The task is to find, among 12 crystals that contain oxygen, a crystal whose shear modulus is 107.2 GPa. A deviation of 3.0 GPa is allowed. The calculations use MACE-MPA-0 in MACE, one crystal after another.

Each candidate's volume per atom is known from earlier calculations and is shown in the table.

```
candidate             structure  volume per atom (Å³)
MgZnCd2Sn4O12                R3                12.583
Mg3ZnGe2O8                 R-3m                10.611
MgNiO2                    P-3m1                 9.676
Ba3LaTaAl3O12              Amm2                12.570
Lu3GaO6                      Cm                13.601
YScGa2O6                 P2_1/c                12.167
LaY3Si6N8O6                  Cm                12.257
SiGeSn2O8                  Pmmn                10.701
YTaSiGeO8                 I-4m2                11.912
GaCuO2                      R3m                12.601
MgTaO3         cubic perovskite                12.683
ZrHfN2O                      Cm                12.269
```

Earlier results for crystals that contain oxygen show that those with a larger volume per atom mostly have a lower shear modulus. We use this to choose the next candidate.

The first candidate is LaY3Si6N8O6. Its shear modulus comes out as 89.8 GPa.

The value falls short of the target. Next is YTaSiGeO8, with a smaller volume per atom, namely 11.912 Å³. The calculation gives 69.8 GPa.

For YTaSiGeO8 the value moved the wrong way. The rule of thumb fails here. The volume per atom alone does not decide the result. We continue. We are too low. A crystal with a smaller volume per atom should help. Mg3ZnGe2O8 has 10.611 Å³ and gives 84.7 GPa.

The result lies below the target. So we turn to MgNiO2, which has a smaller volume per atom of 9.676 Å³. Its value is 105.6 GPa.

This crystal is the one we were looking for.